In this example, the question is at which biaxial strain in the (001) plane the mean nearest-neighbour distance of SiGe3Sn2N8 (Cm) reaches 1.9601 Å, within 0.0008 Å. To answer it, we run calculations with r2SCAN in the unnamed code. For this question, the allowed settings are 0, +0.5, +1 and +1.5 %. A run at any other setting is not possible.

To begin, a run at 0 % yields 1.9436 Å. So far the value is too low. Since stretching a crystal usually moves its atoms apart, the next setting should lie on the side this points to, so we try +0.5 %. It gives 1.9497 Å. Using a straight line through the two latest results, the estimate is about +1.35 %. The closest setting we can use is +1.5 %, and it yields 1.9600 Å. We are now within the tolerance, which ends the search after three runs.